**Setting the pressure of NbP (I4_1md) by isotropic strain**

This memo tracks a search on NbP (I4_1md). The isotropic strain is varied until the pressure is 13 GPa within 1 GPa. All runs use r2SCAN in the unnamed plane-wave code. The calculations cover -2.67, -1.96, -0.97 and +1.83 %. No other settings are available.

We begin at +1.83 % and get -10 GPa.
The last result was too low. The next step follows because compressing the lattice raises the pressure. It is -0.97 %, which gives 6 GPa.
By a straight line through the last two results, the target lies at about -2.19 %. Closest setting: -1.96 %. It gives 13 GPa.
That meets the target of 13 GPa within the tolerance. No further runs are needed.